**Log: screening single layers by ionisation energy**

I want to find which of 10 single layers has an ionisation energy of 8.907 eV, within 0.060 eV. I calculate the ionisation energy for one candidate at a time with HSE06@PBE in GPAW 26.7.0. Geometries: relaxed earlier with r2SCAN+D3(BJ), then kept fixed for these calculations. Earlier calculations give the following band gaps for the candidates:

| candidate | band gap (eV) |
|---|---|
| GaTeCl | 3.2 |
| Mo2TeS3 | 2.0 |
| ZnI2 | 3.8 |
| BiSbI6 | 2.9 |
| HgI2 | 2.9 |
| AgBiCl2O | 2.6 |
| YSbI6 | 3.5 |
| CdI2 | 3.3 |
| AlTe | 2.5 |
| MgCd2Cl6 | 5.6 |

Among single layers, a larger band gap has mostly gone with a higher ionisation energy in earlier results, so I let that guide the choice.

I started with ZnI2 and got 6.633 eV.

The result is below the target, so I picked MgCd2Cl6, with a larger band gap of 5.6 eV. Result: 8.919 eV.

Good enough: this crystal meets the target, and it took two runs.